Screening crystals of four elements for a given density

Which of the 11 crystals of four elements has a density of 5.9 g/cm³, to within 0.4 g/cm³? Calculations with RPBE in VASP answer this, taking one candidate at a time. Known mean atomic mass of the candidates:

| candidate | structure | mean atomic mass (u) |
|---|---|---|
| Nb4Al2CN | P-3m1 | 56 |
| Co2Ni2Pt3Ru | P4mm | 115 |
| Ni2PdPtSi4 | Pm | 66 |
| Hf2TiTaN4 | I-4m2 | 80 |
| HfRuSn2O6 | P4/mmm | 61 |
| HfW3Mo2N6 | P-3m1 | 84 |
| LuScAl2O6 | I-42m | 37 |
| ZrHfAlN3 | P3m1 | 56 |
| SrMgTi2O6 | Fm-3m | 30 |
| BaCa2PbSe | P4/mmm | 101 |
| YVSi2O8 | I-4m2 | 27 |

Rule from earlier results, limited to crystals of four elements: a higher mean atomic mass mostly goes with a higher density. This rule guides the choice.

Starting with YVSi2O8, the calculated density is 4.0 g/cm³.

The result falls short of the target. The next candidate has a higher mean atomic mass: LuScAl2O6 (37 u), giving 6.1 g/cm³.

With this result the crystal matches the target of 5.9 g/cm³ within the tolerance, and the search stops.